## A target longitudinal speed of sound among crystals that contain gallium

Our search covers 11 crystals that contain gallium. The target is a longitudinal speed of sound of 8.213 km/s with a tolerance of 0.080 km/s. Each step is one calculation with PET-MAD-S 1.6 in UPET. The table below gives the mean atomic mass of each candidate, which is known in advance.

| candidate | mean atomic mass (u) |
|---|---|
| AlGa3Bi3P (Cm) | 112 |
| Ga4As3P (P-43m) | 67 |
| AlGa4N5 (R-3m) | 38 |
| Ga2TeS2 (I4_1md) | 66 |
| AlGa2InBiSbAs2 (Pm) | 95 |
| Ga3In2P5 (Cm) | 59 |
| AlGa5As4P2 (Pmm2) | 61 |
| Ga4Te2SeS3 (Cm) | 71 |
| GaIn2Sb2As (P3m1) | 103 |
| GaIn2Bi3 (Imm2) | 154 |
| GaBBi2 (P3m1) | 125 |

For crystals that contain gallium, earlier results suggest a pattern. Where the mean atomic mass is higher, the longitudinal speed of sound is mostly lower. We let this guide the search.

First in line is AlGa5As4P2. The calculated longitudinal speed of sound is 5.194 km/s. We are below the target, so the next crystal should have a lower mean atomic mass. AlGa4N5 fits, with 38 u, and gives 8.230 km/s. We are now within the tolerance, so this is the crystal the search was meant to find.